This workflow looks for the pressure that brings the density of Sn (bcc) to 7.825 g/cm³, with a tolerance of 0.020 g/cm³. The calculations use mBEEF in VASP 6.6.1. No run can be made at settings other than 0, 1.5, 3 and 4.5 GPa.

The search starts at 0 GPa, where the result is 7.633 g/cm³. Because pressure raises the density, and the value so far is too low, the workflow moves to 1.5 GPa. This run gives 7.824 g/cm³. This result is within the tolerance, so the search ends here.